Objective: identify which of 12 crystals that contain gallium has a band gap of 3.67 eV, within 0.10 eV. The band gap is calculated with HSE06 in VASP, one candidate at a time. The crystal structures were relaxed beforehand with a different method, r2SCAN+rVV10.

Each candidate's mean atomic mass is available in advance, as listed:

\begin{tabular}{lrr}
\hline
candidate & structure & mean atomic mass (u) \\
\hline
GaN & P-6m2 & 41.87 \\
Ga2TeI2O & Pmm2 & 89.47 \\
Ga5BN6 & P-62m & 36.96 \\
Ga2BN3 & Amm2 & 32.05 \\
Ga3AsSeS2 & Cm & 61.03 \\
Ga2Fe2O5 & P-3m1 & 36.79 \\
GaB2N3 & C2/m & 22.23 \\
GaIn2N3 & Cmcm & 56.90 \\
Ga2Ge2Se5 & P-3m1 & 75.51 \\
GaS & R-3m & 50.89 \\
GaGeTe3 & P-31m & 105.03 \\
GaGe2SbTe5 & R3m & 108.30 \\
\hline
\end{tabular}

Among crystals that contain gallium, mean atomic mass and band gap mostly move in opposite directions in earlier results: a higher mean atomic mass goes with a smaller band gap. The search uses this.

The first candidate is GaS, with a band gap of 2.43 eV.

The result is below the target, so the next candidate has a lower mean atomic mass: GaB2N3, at 22.23 u. It gives 3.57 eV.

The target of 3.67 eV is met by this crystal, and the search stops here.